# Strain along [010] under uniaxial stress needed for Li2NbBiO6 (Amm2) to reach a target transverse strain

The task was to find the strain along [010] under uniaxial stress at which the transverse strain of Li2NbBiO6 (Amm2) reached 0.4 %, within 0.1 %. This was determined with PET-OMat-S calculations in UPET 0.3.1. Runs were possible only at -3, -1.5, +1.5 and +3 %.

The first run, at -3 %, gave 0.8 %. It was known that a crystal that is stretched in one direction usually shrinks across it. As the current value was too high, the search moved to -1.5 %, which gave 0.4 %. The tolerance was met, and the search ended here.